Here is how I found the pressure at which BaHfAl2O6 (R32) has a minimum direct gap of 3.21 eV, to within 0.01 eV. All runs were done with PBEsol in GPAW. For the structures, I took the ones previously relaxed with PBE. I should add that I can only run the calculations at 0, 3, 6 and 12 GPa and at nothing in between.

The first setting was 0 GPa, with a result of 3.14 eV. Since the starting run sat at the extreme end of the range and its result was already too low, the search could only move the other way. I tried 6 GPa next and got 3.21 eV. Since this lies within the tolerance, the search was complete after two runs.